# Which of the crystals of space group C2/m has the density I need

Goal: find which of 12 crystals of space group C2/m comes to a density of 5.35 g/cm³, within 0.20 g/cm³. I ran PBE in CP2K 2026.2, one candidate after another.

Known mean atomic mass of the candidates:

| candidate | mean atomic mass (u) |
|---|---|
| TiSi3O8 | 21.68 |
| GeSiC2 | 31.18 |
| Mg4SiGeO8 | 23.28 |
| Li2C3 | 9.98 |
| KSrFe4As4 | 64.98 |
| YAl3N4 | 28.23 |
| BaHf2O5 | 71.79 |
| LuScN2 | 61.98 |
| LaScO3 | 46.37 |
| TaGa6W | 97.89 |
| Mg4ZrGeO8 | 27.79 |
| Ag2SnPbS4 | 83.74 |

Among crystals of space group C2/m, a higher mean atomic mass has mostly gone with a higher density in earlier results, so I let that guide which candidate to try.

I began with TaGa6W and got 10.24 g/cm³.

Above the target, so I went to a lower mean atomic mass. LaScO3 (46.37 u) gives 5.31 g/cm³.

This crystal is the match, and the search is finished after two runs.